## Finding the biaxial strain in the (001) plane at which HfTi3O8 (P2/m) reaches a chosen volume per atom

Calculations with SevenNet-0 in SevenNet 0.13.0 are used to find out which biaxial strain in the (001) plane brings the volume per atom of HfTi3O8 (P2/m) to 11.174 Å³, to within 0.008 Å³. Calculations can only be carried out at the following settings: -1.5, -1, -0.5 and 0 %.

A first run is made at 0 %, and it gives 11.196 Å³. At this stage the value is too high. Since stretching a crystal usually gives it more volume, the search moved to -0.5 %, and the calculation there gave 11.156 Å³. The search ends without a match. The results for -0.5 % and 0 % bracket the target of 11.174 Å³, but both are outside the tolerance, and there is no setting between them. The nearest result is 11.156 Å³, from -0.5 %. Drawing a straight line between the two results gives an estimate of about -0.28 % for the target.